The question is which of 12 crystals of four elements reaches an effective electron mass of 0.146 mₑ, to within 0.007 mₑ. Each candidate is calculated separately with SOGGA, using VASP 6.6.1.

Each candidate's minimum direct gap is known from earlier calculations. The values are:

<table>
<tr><th>candidate</th><th>minimum direct gap (eV)</th></tr>
<tr><td>Zn3BeSeS3 (R3m)</td><td>2.4</td></tr>
<tr><td>MgZn2SeS2 (I-4m2)</td><td>2.0</td></tr>
<tr><td>CaCu2GeSe4 (I-42m)</td><td>0.8</td></tr>
<tr><td>Mg2Zn3TeSe4 (R3m)</td><td>0.5</td></tr>
<tr><td>Zn2BeSeS2 (I-4m2)</td><td>2.4</td></tr>
<tr><td>In4SeC2S (I-4)</td><td>0.5</td></tr>
<tr><td>Zn3HgSeS3 (R3m)</td><td>1.0</td></tr>
<tr><td>ZnHg2PbTe4 (R3m)</td><td>0.3</td></tr>
<tr><td>Zn3CdSeS3 (R3m)</td><td>1.5</td></tr>
<tr><td>Al3GaIn2N6 (P3m1)</td><td>0.7</td></tr>
<tr><td>Al4SeC2S (I-4)</td><td>1.3</td></tr>
<tr><td>Mg2AlCuSe4 (I-42m)</td><td>1.4</td></tr>
</table>

To decide which candidate to try, we use what is known about crystals of four elements. Earlier results show that those with a larger minimum direct gap mostly have a larger effective electron mass.

Candidate 1 is Zn3HgSeS3, with a calculated effective electron mass of 0.109 mₑ. To raise the result, we choose a larger minimum direct gap. The candidate Mg2AlCuSe4 (1.4 eV) gives 0.146 mₑ. The value is within the tolerance. This crystal is therefore the one sought, and the search ends after two runs.